## Screening crystals of space group P3m1 that contain sulfur by band gap

Here the question is which of 12 crystals of space group P3m1 that contain sulfur reaches a band gap of 0.82 eV, within 0.05 eV. We answer it by calculating one candidate after another with r2SCAN in GPAW 26.7.0. We take the geometries from an earlier relaxation with PBEsol.

The table below lists the mean atomic mass of each candidate, which is already known.

```
candidate  mean atomic mass (u)
Mg3HgTe3S                  86.0
Zn3BeSeS3                  47.5
ZnCdSeS                    72.2
Cd4Te2SeS                 102.0
YAgSO                      61.2
MnCdS2                     57.9
Hg4TeSeS2                 134.1
Cd4TeSeS2                  90.0
Zn3HgSeS3                  71.5
Hg2SeS                    128.1
HgPb3Te3S                 154.6
Hg2TeS                    140.2
```

Earlier results indicate that, within crystals of space group P3m1 that contain sulfur, the band gap is mostly smaller where the mean atomic mass is higher. This trend guides the selection.

1. A calculation for Hg2TeS, the first candidate, yields 0.00 eV.
2. That is too low, so the next candidate has a lower mean atomic mass: Cd4TeSeS2, at 90.0 u. It gives 0.37 eV.
3. Too low, so we pick a crystal with a lower mean atomic mass. The choice is Zn3HgSeS3, at 71.5 u, which gives 0.68 eV.
4. A linear estimate calls for a mean atomic mass of about 63.1 u. The nearest candidate still untried is YAgSO, at 61.2 u, and its result is 1.19 eV.

After four runs, the search ends without a match. The results so far and the guiding rule place the wanted crystal at a mean atomic mass between 61.2 u and 71.5 u, yet none of the untried candidates falls in that range. The closest result belongs to Zn3HgSeS3, at 0.68 eV.